## Search of crystals that contain ruthenium for a wanted density

To find a crystal among 10 crystals that contain ruthenium with a density of 8.067 g/cm³ (within 0.200 g/cm³), I calculated candidates one at a time using MACE-MPA-0 in MACE.

The table lists the known mean atomic mass for each candidate.

```
candidate	structure	mean atomic mass (u)
IrRu5	R32	116.26
Sr2TiRuO6	P4/mcc	42.02
Sr3ZrHfRuO9	P3m1	51.84
Ni2RuSn	Heusler	84.29
NbRu6Mo	P-6m2	99.41
Ni2RuSi	Heusler	61.64
ScRuBi2O6	R3	66.00
FeNi2Ru	Heusler	68.58
Al2RuN3	Pmmn	32.84
RuWO5	I4mm	52.13
```

To pick the next candidate, it helps that earlier results for crystals that contain ruthenium show the density mostly rising with the mean atomic mass: a higher mean atomic mass tends to mean a higher density. First up is Sr3ZrHfRuO9, which gives 6.235 g/cm³. To bring the value up, ScRuBi2O6 is next, as its mean atomic mass is higher (66.00 u). The result is 8.106 g/cm³. This crystal matches 8.067 g/cm³ within tolerance, which ends the search.